Here we look for a crystal among 8 crystals with the antifluorite structure with a band gap of 10.47 eV, within 0.10 eV, calculating the band gap with Hartree–Fock in the unnamed code candidate by candidate. To guide the choice, the mean atomic mass is known for all candidates:

| candidate | mean atomic mass (u) |
|---|---|
| Li2S | 15.3 |
| Be2C | 10.0 |
| K2O | 31.4 |
| Li2Se | 31.0 |
| K2Te | 68.6 |
| Li2O | 10.0 |
| Li2Te | 47.2 |
| K2S | 36.8 |

For crystals with the antifluorite structure, earlier results point to a simple pattern: the mean atomic mass and the band gap tend to move in opposite directions. A higher mean atomic mass mostly means a smaller band gap, and the choice follows from that. The first candidate is Li2O, and its band gap comes out as 15.07 eV. Too high. Moving to a higher mean atomic mass, the next choice is Li2Te (47.2 u), which yields 8.35 eV. A straight line through the last two results puts the target at a mean atomic mass of about 35.5 u. Of the candidates left, K2S comes nearest, at 36.8 u, and gives 8.61 eV. That is below the target. Next comes Li2S, with a lower mean atomic mass of 15.3 u, and it gives 10.45 eV. That matches 10.47 eV within the tolerance, so this crystal is the one sought, found after four runs.